Calculations with EAM, carried out in LAMMPS 22 Jul 2025, were used to determine the biaxial strain in the (0001) plane at which the volume per atom of Fe3Ni3Pt (R3m) equals 11.30 Å³ within 0.04 Å³. Results exist for the settings -2.4, -1.2, 0, +1.2 and +2.4 % only. Intermediate settings were not computed.

At 0 %, the initial calculation yields 11.70 Å³. As stretching a crystal usually gives it more volume, and the value obtained so far was too high, the search continued with -1.2 %. The result was 11.51 Å³. A linear estimate from the last two results places the target near -2.5 %. The closest setting, -2.4 %, gives 11.31 Å³. This is within the tolerance, and the search ends here.